The question is which of 12 crystals that contain iron has a Young's modulus of 82.34 GPa, within 6.00 GPa. The Young's modulus is calculated with SevenNet-l3i5 in SevenNet, one candidate at a time.

Earlier calculations give the volume per atom for every candidate. The table lists them.

```
candidate           volume per atom (Å³)
Fe2BiP (P-6m2)                    16.063
Zn2Fe3Co3C2 (P4mm)                10.631
MnAlFe2 (Heusler)                 11.464
RbBaFe4As4 (Cmmm)                 20.297
Fe2SnPb3 (Fmm2)                   21.568
Fe3Co3Ni4Pd2 (Cm)                 11.562
Fe3Co2Pd5 (C2/m)                  13.693
FeCo (CsCl type)                  11.482
FeRu2Bi (Heusler)                 15.997
Fe5B2 (C2/c)                       9.615
CdFe5O8 (F-43m)                   11.935
Fe2CoCu (Pmmm)                    11.888
```

The choice of candidates relies on earlier results for crystals that contain iron. There, the Young's modulus mostly falls as the volume per atom rises. Those with a larger volume per atom mostly have a lower Young's modulus.

The first candidate is Fe3Co2Pd5. Its Young's modulus comes out as 163.70 GPa. The last result is too high. A crystal with a larger volume per atom is next. This is RbBaFe4As4, with a volume per atom of 20.297 Å³. It gives 73.47 GPa. The result falls short. The search moves to a smaller volume per atom. The candidate is Fe2BiP, at 16.063 Å³. The result is 81.03 GPa. This crystal matches the target of 82.34 GPa. The search is complete after three runs.